### Finding the biaxial strain in the (001) plane that gives Sr3ZrHf2O9 (P4/mmm) its wanted volume per atom

Calculations with r2SCAN in VASP 6.6.1 tell us at which biaxial strain in the (001) plane the volume per atom of Sr3ZrHf2O9 (P4/mmm) equals 13.980 Å³ within 0.070 Å³. Only the settings -3, -1.5, 0, +1.5 and +3 % are available for a run, and the search stays within them.

We start at +3 % and obtain 14.666 Å³. The current result is too high. Since stretching a crystal usually gives it more volume, the next run moves to 0 %, which gives 13.993 Å³. With this value inside the tolerance, no further run is needed.